Finding a crystal with a set band gap among crystals that contain indium

Among 11 crystals that contain indium, we look for one with a band gap of 1.432 eV, to within 0.040 eV. Calculations use PBE+D3 in ABINIT 10.8.3, one candidate per run. The geometries were taken from an earlier relaxation with PBEsol.

The table below gives the known mean atomic mass of every candidate.

```
candidate,structure,mean atomic mass (u)
InAlSb2,Pmc2_1,96.33
Ga2InN3,I-4m2,49.38
InAlN2,Pmc2_1,42.45
AlInP2,Pmc2_1,50.94
InP,zinc blende,72.90
AlGaInSb3,Imm2,96.13
Al3InP4,P-43m,39.96
AlIn3P4,P-43m,61.92
AlIn2N3,P-3m1,49.77
AlInP2,P-4m2,50.94
GaIn3O6,R3,51.02
```

Earlier results for crystals that contain indium point to a trend. A higher mean atomic mass mostly comes with a smaller band gap, so we pick candidates accordingly.

For InAlSb2, the first crystal calculated, the band gap is 0.562 eV.

The result is below the target, which points to a crystal with a lower mean atomic mass. For AlIn3P4, with a mean atomic mass of 61.92 u, the value obtained is 1.265 eV.

Following a straight line through the last two points, we look for a mean atomic mass near 53.75 u. That leads to GaIn3O6 (51.02 u), with a result of 1.456 eV.

This crystal meets the target, and the search ends after three runs.